Search for the share of Se replaced by S that brings the band gap of Sc2Ge2Se5 (P-3m1) to 0.838 eV, within 0.010 eV, using rVV10 calculations in Quantum ESPRESSO. We are restricted to 0, 40, 60, 80 and 100 %. Any other setting cannot be run.

At 60 % the result is 0.983 eV.

Since the value is too high and one run cannot show the trend, a run at 100 % follows. It gives 1.075 eV.

Reversed direction after a step the wrong way. The run at 40 % gives 0.872 eV.

Not there yet, though the trend is right. The run at 0 % gives 0.839 eV.

Inside the tolerance, so search finished. Total: four runs.